The mean nearest-neighbour distance of CrMoCN (P3m1) is to be brought to 2.082 Å, with a tolerance of 0.002 Å, by varying the biaxial strain in the (0001) plane. All values are obtained from PBEsol calculations in Quantum ESPRESSO. Only a limited set of settings is available for the calculations, namely -2, -1, 0, +1 and +2 %.

At 0 %, the calculation yields 2.064 Å. It is known that stretching a crystal usually moves its atoms apart. With the current value too low, the setting is therefore moved to +1 %, and 2.074 Å is obtained.

From a linear estimate based on the last two results, the target should be reached near +1.8 %. The run is therefore made at +2 %, the closest setting available, and 2.083 Å is obtained. The result agrees with the target within the tolerance, so the search is stopped after three runs.